This workflow searches for the biaxial strain in the (100) plane that brings the volume per atom of Fe2BiSbO6 (Cm) to 14.9 Å³ (tolerance 0.1 Å³). Each run is a PBE calculation in VASP 6.6.1. Calculations can be carried out only at -2, -1, 0, +1 and +2 %, so any answer is restricted to these settings.

We start at 0 %, which gives 14.4 Å³. Because stretching a crystal usually gives it more volume and the current value is too low, the workflow selects +1 % as the next setting. It returns 14.7 Å³. Drawing a straight line through the two most recent points suggests about +1.7 %. The closest setting that can be used is +2 %, yielding 14.9 Å³. As this falls within the tolerance, the search is complete after three runs.